I used PBEsol in VASP to find which of 13 crystals of two elements reaches a lattice thermal conductivity at 300 K of 15.68 W/(m K). The tolerance was 2.00 W/(m K), and each run covered one candidate.

The mean atomic mass is already known for each candidate. Here it is:

```
candidate     structure  mean atomic mass (u)
CdF2           fluorite                    50
Si7Sn                R3                    39
BeS            wurtzite                    21
Y2O3              P-3m1                    45
K2Pt       antifluorite                    91
Si2Sn             I-4m2                    58
Li2O       antifluorite                    10
SnS2              I-42d                    61
CaSe           P6_3/mmc                    60
OsSi              P2_13                   109
Al2O3              R-3c                    20
HfO2           I4_1/amd                    70
Si7Ge             P-4m2                    34
```

Earlier results for crystals of two elements show that those with a higher mean atomic mass mostly have a lower lattice thermal conductivity at 300 K. I used that to choose among the candidates.

1. I started with K2Pt, which gives 1.91 W/(m K).
2. This falls short. HfO2 has a lower mean atomic mass, 70 u, so I tried it next. It gives 16.20 W/(m K).

This is the one. The search among the crystals stops here.